# A target electron affinity among films that contain oxygen

To find which of 12 films that contain oxygen reaches an electron affinity of 3.93 eV within 0.20 eV, calculations with HSE06@PBE in GPAW are made candidate by candidate. Prior to the calculations, PBEsol was used to relax the crystal structures.

The table below summarises the band gap of the candidates, known from earlier calculations.

| candidate | crystal structure | film | band gap (eV) |
|---|---|---|---|
| In2Ge2O7(110) | C2/m | 15.7 Å | 3.44 |
| BeO(10-10) | wurtzite | 9.3 Å | 7.31 |
| BaTa2O6(100) | Pbam | 6.1 Å | 4.77 |
| LaLuY2O6(010) | – | 8 Å, Lu at the surface | 4.09 |
| Sn3PbO8(100) | Cmmm | 10.2 Å | 1.66 |
| CaMgO4(001) | P2_1/c | 10.3 Å | 4.93 |
| In2Si2O7(110) | C2/m | 15.6 Å | 4.20 |
| Zr3Hf2O10(100) | – | 9 Å, Hf at the surface | 5.03 |
| TaNO(010) | P2_1/c | 7.5 Å | 1.72 |
| TaBiO4(110) | I4_1/amd | 7.9 Å | 4.36 |
| Li4SiGeO6(010) | Cm | 14.2 Å | 5.96 |
| NbGaO4(100) | C2/m | 17.9 Å | 5.37 |

The choice is guided by earlier results for films that contain oxygen: in these, a larger band gap mostly comes with a smaller electron affinity.

Calculated first, In2Si2O7(110) gives 4.47 eV.

That is too high, so a crystal with a larger band gap comes next: CaMgO4(001), whose band gap is 4.93 eV. It gives 1.02 eV.

A straight line through the last two results puts the target at a band gap of about 4.31 eV. Of those left, TaBiO4(110) comes nearest (4.36 eV), and it gives 3.88 eV.

The crystal thus meets the target within the tolerance, and the search ended.